Here we search for the strain along [010] under uniaxial stress that brings the density of states near the Fermi level of SrCaRu2O6 (Amm2) to 0.724 states/eV per atom, to within 0.010 states/eV per atom. Each trial is a calculation with PBEsol in Quantum ESPRESSO 7.5. Only -3, -2, -1 and 0 % are available as settings for the runs, and any answer must be chosen from among them.

We begin with a first run at 0 %, which gives 0.637 states/eV per atom.

Since the first run sat at the edge of the available settings and its value was too low, all remaining candidates lie on one side. Of these, -2 % comes next, and it gives 0.705 states/eV per atom.

The last two runs define a straight line that crosses the target at around -2.6 %. At -3 %, the closest setting to that, the result is 0.753 states/eV per atom.

The target 0.724 states/eV per atom lies between the results for -3 % and -2 %, which are neighbouring settings, yet neither result falls within the tolerance. The closer of the two is -2 %, with 0.705 states/eV per atom. A straight line between the two results would reach the target at about -2.4 %.